# Screening crystals of space group P6/mmm for a target density of states near the Fermi level

The question is which of 11 crystals of space group P6/mmm has a density of states near the Fermi level of 0.46 states/eV per atom, to within 0.02 states/eV per atom. Candidates are calculated one after the other with LDA in Elk 10.4.9. All calculations start from structures that had been relaxed with PBEsol.

The mean atomic mass is already known for every candidate. The table below lists it.

| candidate | mean atomic mass (u) |
|---|---|
| NbB2 | 38.2 |
| LaRu3Si2 | 83.0 |
| YMg3Si2 | 36.3 |
| YB2 | 36.8 |
| Hf | 178.5 |
| ZrB2 | 37.6 |
| LuPt5 | 191.7 |
| YPt5 | 177.4 |
| Ti | 47.9 |
| LaHg2 | 180.0 |
| LaZn3Si2 | 65.2 |

For crystals of space group P6/mmm, those with a higher mean atomic mass have mostly shown a higher density of states near the Fermi level in earlier results. The choice of the next candidate follows this pattern. The first candidate is YPt5. Its density of states near the Fermi level comes out as 0.72 states/eV per atom. Too high a value calls for a lower mean atomic mass. The candidate LaRu3Si2, with 83.0 u, is calculated next and gives 0.94 states/eV per atom. For LaRu3Si2, the value moved the wrong way. The mean atomic mass alone does not determine the result. Further candidates are examined. Since the result is too high, a candidate with a lower mean atomic mass is chosen. YMg3Si2 has a mean atomic mass of 36.3 u and gives 0.46 states/eV per atom. It meets the target of 0.46 states/eV per atom within the tolerance. The search ends after three runs.